Sought is a crystal among 14 crystals that contain sulfur whose minimum direct gap lies within 0.090 eV of 1.190 eV. Calculations use LDA in CP2K, one candidate after another. The crystal structures were relaxed beforehand with another method, r2SCAN. Each candidate's mean atomic mass is listed here:

| candidate | structure | mean atomic mass (u) |
|---|---|---|
| Ge2BiSbS5 | Cm | 71 |
| GaBiTeS2 | Imm2 | 94 |
| Mg5SeS4 | Imm2 | 33 |
| YCuS2 | Pnma | 54 |
| MgS | P6_3mc | 28 |
| Zn2CdS3 | Cmc2_1 | 57 |
| Mg3Se2S | P3m1 | 44 |
| Pb3Te2S | I4/mmm | 151 |
| TiS2 | Pbcn | 37 |
| CdPbSeS | R3m | 108 |
| Mg3Se2S | P-3m1 | 44 |
| MgCd7Se2S6 | P3m1 | 73 |
| ZrSO | P4/nmm | 46 |
| Cd5SeS4 | Imm2 | 77 |

Earlier results for crystals that contain sulfur show that those with a higher mean atomic mass mostly have a smaller minimum direct gap. This guides the choice of the next candidate. Candidate one, CdPbSeS, has a minimum direct gap of 0.992 eV. Below the target: a lower mean atomic mass is needed, and GaBiTeS2, at 94 u, gives 1.096 eV. From the last two results, a linear estimate points to a mean atomic mass of about 81 u. Of the remaining crystals, Cd5SeS4, at 77 u, is nearest. It gives 0.578 eV. The rule of thumb fails for Cd5SeS4, whose result moved away from the target. Since mean atomic mass does not settle it alone, the search goes on. Since the value is too low, the search moves to a lower mean atomic mass. The choice is YCuS2 (54 u), which gives 1.136 eV. Since this result meets the target within the tolerance, this crystal is the answer.